The aim is to find the biaxial strain in the (0001) plane at which SiC (wurtzite) has a minimum direct gap of 3.89 eV, to within 0.02 eV. Calculations use PBE in GPAW. Runs are possible only at -1.5, -0.75, 0, +0.75 and +1.5 %, so the answer is limited to these settings.

The first run, at 0 %, gives 3.92 eV.

The first value is too high, and one point gives no direction. The run at -1.5 % returns 4.12 eV.

Reversing direction, the run at +0.75 % returns 3.83 eV.

Between the neighbouring settings 0 % and +0.75 %, the result passes 3.89 eV, but neither setting lands within the tolerance. The best available is 0 %, which gives 3.92 eV. Interpolating linearly between the two results gives an estimate of about +0.25 %.